The aim is a minimum direct gap of 3.21 eV for K2Se (antifluorite), within 0.01 eV, by changing the biaxial strain in the (001) plane. Each setting was calculated with HSE06@PBE, using GPAW 26.7.0. The structures were not relaxed with the same method. That step had been done with PBEsol beforehand. Keep in mind that we can only run the calculations at -1.5, 0, +1.5 and +3 %, so the answer has to be one of those settings.

A first run at 0 % gives 3.15 eV.

Too low so far. To see which way the value moves, a second run was made at -1.5 %, with the result 3.21 eV.

That is within the tolerance, so the search stops here.